The search covers 9 films that contain selenium. Its aim is an electron affinity of 4.534 eV, within 0.040 eV. Each step is one calculation with r2SCAN+rVV10 in the unnamed code. The structures used here come from an earlier relaxation with r2SCAN.

Earlier calculations provide the band gap for all candidates. The table gives them.

```
candidate             crystal structure    film  band gap (eV)
CdHg2Te2Se(11-20)                  P3m1   9.2 Å            1.1
FeAsSe(100)                      P2_1/c  10.7 Å            0.3
Cd2Hg3Te3Se2(010)                    Cm   9.2 Å            1.2
GaInAg2Se4(100)                     I-4  15.0 Å            0.7
Zn2SeS(11-20)                      P3m1   9.7 Å            2.7
MgZnSe2(10-10)                     R-3m   7.7 Å            0.8
Zn2CdHg3Se3S3(10-10)               P31m   6.2 Å            2.0
BeAg2SnSe4(100)                     I-4   8.8 Å            1.2
Cu2GeSe3(010)                        Cc  17.9 Å            0.2
```

Earlier results for films that contain selenium show a trend. Those with a larger band gap mostly have a smaller electron affinity. This guides the choice of candidate. The first candidate is GaInAg2Se4(100). Its electron affinity comes out as 5.247 eV. This is above the target. The next candidate should have a larger band gap. The choice is Zn2CdHg3Se3S3(10-10) (2.0 eV), which gives 4.160 eV. The result falls short. Next comes Cd2Hg3Te3Se2(010), with a smaller band gap of 1.2 eV. The calculation gives 4.300 eV. The target is higher. Hence MgZnSe2(10-10) is tried, whose band gap is smaller at 0.8 eV. Its value is 4.521 eV. With this result the search is complete after four runs. This crystal is the answer.